### Biaxial strain in the (001) plane as a means to set the density of TiCoF6 (P4/mmm)

For TiCoF6 (P4/mmm), the density is to reach 2.98 g/cm³, within 0.01 g/cm³. The biaxial strain in the (001) plane needed for this is found with PET-OMat-S calculations in UPET. The calculations cover only the settings -1.6, -0.8, 0, +0.8 and +1.6 %.

A first run is made at +0.8 %. The result is 2.93 g/cm³. The next run uses -0.8 % and gives 3.02 g/cm³. This choice follows from the last result, which was too low, and from the fact that stretching a crystal usually lowers its density. A straight line through the last two runs reaches the target at about -0.09 %. The nearest setting available is 0 %. It gives 2.98 g/cm³. The result is close enough to the target. The search took three runs.